The search covers 10 crystals that contain sulfur and looks for a density of 4.4 g/cm³, allowing 0.1 g/cm³. Candidates are calculated singly with PET-OMat-S, using UPET 0.3.1.

For all candidates the mean atomic mass is known in advance, as the following table shows.

\begin{tabular}{lr}
\hline
candidate & mean atomic mass (u) \\
\hline
CaGe4S5 (I4/mmm) & 49 \\
PtS (wurtzite) & 114 \\
MnCr2S4 (spinel) & 41 \\
CdZnS2 (P-6m2) & 60 \\
CdHgSeS (Pmm2) & 106 \\
Cd2SeS (P4/nmm) & 84 \\
Sn4TeSe2S (Pmmm) & 99 \\
GeSb2S4 (I-4m2) & 63 \\
CuSbS2 (R3m) & 62 \\
ScNi6C2S2 (Pm) & 44 \\
\hline
\end{tabular}

The choice is guided by earlier results for crystals that contain sulfur, where the density is mostly higher when the mean atomic mass is higher.

Starting the search, CdHgSeS is calculated first and gives 6.2 g/cm³.

Since the result lies above the target, a crystal with a lower mean atomic mass is taken next: GeSb2S4, at 63 u, which gives 4.5 g/cm³.

With this value the crystal meets the requirement, and no further candidates need to be calculated.